Target: volume per atom of HfTiCl8 (P2) equal to 30.064 Å³, within 0.200 Å³. The share of Cl replaced by Br needed is found from PET-MAD-S 1.6+D3(BJ) calculations in UPET. Calculations can be carried out at 0, 12.5, 62.5, 75 and 100 % and at no other settings.

Starting at 0 %, a value of 25.966 Å³ is found.

Since the first run, at the outermost setting, came out too low, the search is confined to the settings on one side of it. The next run, at 12.5 %, gave 26.735 Å³.

The linear estimate is about 67 %. Nearest setting: 62.5 %. Result: 29.220 Å³.

A straight line through the last two runs reaches the target at about 79 %. The nearest available setting, 75 %, gives 29.931 Å³.

This meets the target of 30.064 Å³ within the tolerance. No further runs were made.